Searching crystals of four elements for a chosen density

We had 11 crystals of four elements and wanted one with a density of 3.21 g/cm³, give or take 0.10 g/cm³. Each candidate took its own LDA calculation in CP2K 2026.2, one after the other. For every candidate the mean atomic mass was on hand from the start, listed in the table below.

| candidate | structure | mean atomic mass (u) |
|---|---|---|
| AlGa2InSb4 | Pm | 96.04 |
| Mo4Te4Se3S | P3m1 | 96.93 |
| InAgTeS | I2_12_12_1 | 95.59 |
| Al3GaSb2As2 | P3m1 | 68.00 |
| Cd2GeSnAs4 | P1 | 89.48 |
| Na2ZnSnO4 | C2/m | 36.76 |
| KIn9CoNi | P-6m2 | 99.18 |
| AlB2PN2 | P3m1 | 17.93 |
| GeSnTeS | P4/mmm | 87.75 |
| Rb2HgSnTe4 | I-42m | 125.08 |
| Bi3SbTe3Se3 | Pm | 136.84 |

The choice was guided by earlier results for crystals of four elements, where those with a higher mean atomic mass mostly also had a higher density. Our first calculation was for Na2ZnSnO4 and gave a density of 5.59 g/cm³. It was too high, so we went for a crystal with a lower mean atomic mass. That was AlB2PN2, at 17.93 u, and it came out at 3.21 g/cm³. So this was the crystal we had been looking for.